We have 9 crystals that contain zinc and want one whose bulk modulus is 61 GPa, give or take 4 GPa. We calculate the bulk modulus for one candidate after another with LDA in CP2K.

Here is the volume per atom for each candidate, taken from earlier calculations.

```
candidate   structure  volume per atom (Å³)
Zn2TeSe         P-4m2                  24.5
ZnAg          WC type                  15.0
ZnSe         wurtzite                  21.8
ZnCdSeS           R3m                  22.9
Zn4Te3Se         P4mm                  24.9
Zn2CdSe3         P3m1                  23.6
MnZn3      Cu3Au type                  12.6
ZnSnSe2           R3m                  25.6
ZnPbP2          I-42d                  22.6
```

Among crystals that contain zinc, a larger volume per atom mostly goes with a lower bulk modulus, judging by earlier results. That guides our choice here. The first candidate is MnZn3, which gives 120 GPa. That lands too high. We choose ZnSe, which has a larger volume per atom of 21.8 Å³, and get 71 GPa. A straight line through the last two results puts the target at a volume per atom of about 23.7 Å³. Of the crystals left, Zn2CdSe3 comes nearest, at 23.6 Å³, and gives 65 GPa. That is the one we want, so we stop the search after three runs.